Which biaxial strain in the (001) plane brings the c-axis lattice thermal conductivity at 300 K of AlInAs2 (P-4m2) to 16.62 W/(m K), within 0.09 W/(m K)? Calculations with PET-OMat-S+D3(BJ) in UPET can answer this. Please keep in mind that only -3.6, -2.4, -1.2 and 0 % can be computed. Intermediate settings are not accessible.

At 0 %, the calculation gives 16.86 W/(m K).

An extreme setting was used first, and the value it produced is too high. The remaining options are all on one side, so the next run is at -2.4 %, with the result 16.11 W/(m K).

A straight line through the last two runs reaches the target at about -0.8 %. The nearest available setting is -1.2 %, which gave 16.57 W/(m K).

This meets the target within the tolerance. The search is complete after three runs.